This example searches 13 crystals of space group Cm for a mean nearest-neighbour distance of 2.58 Å, within 0.03 Å. Using VASP with PBEsol, we calculate the candidates one by one. We start from the mean atomic mass, which is known for all candidates. It is listed here:

| candidate | mean atomic mass (u) |
|---|---|
| NbV3N5 | 35.1 |
| Al4Sb3P | 63.0 |
| In5SbAs4 | 99.6 |
| MgZn2Be2O5 | 25.3 |
| In2CdSnSb4 | 118.5 |
| ZrTi3S8 | 40.9 |
| Si5SnC6 | 27.6 |
| Si18GeSn | 34.8 |
| Hf4TeSe2S5 | 96.7 |
| Si21Ge2Sn | 35.6 |
| HfSi2SnO8 | 40.1 |
| In3SbAs2 | 102.7 |
| Sc5GaInN7 | 36.2 |

In earlier results for crystals of space group Cm, the mean atomic mass and the mean nearest-neighbour distance have mostly risen together, so that a higher mean atomic mass usually means a larger mean nearest-neighbour distance. We follow this pattern when choosing the next candidate. First we calculate ZrTi3S8 and obtain 2.33 Å. As the value falls short of the target, a crystal with a higher mean atomic mass is chosen next. This is Al4Sb3P, at 63.0 u, and the result is 2.53 Å. Below the target: a higher mean atomic mass is needed, and Hf4TeSe2S5, at 96.7 u, gives 2.57 Å. This crystal therefore meets the target, and the search stops after three runs.